Finding the strain along [001] under uniaxial stress at which IrO2 (rutile) reaches a given c-axis Drude plasma energy

For IrO2 (rutile), the c-axis Drude plasma energy depends on the strain along [001] under uniaxial stress. The aim is a c-axis Drude plasma energy of 3.08 eV, within 0.01 eV. We calculate it with r2SCAN in the unnamed code. Runs are possible at -3, -1.5, 0, +1.5 and +3 %, and at no other setting.

The first setting is 0 %. It gives 3.16 eV. The value is above the target. The direction to move is not yet known, so we try -3 %. The result is 2.99 eV.

Drawing a straight line through the last two points, we expect the target near -1.4 %. The run at -1.5 %, the nearest setting, gives 3.08 eV. That value falls within the tolerance, and the search stops here.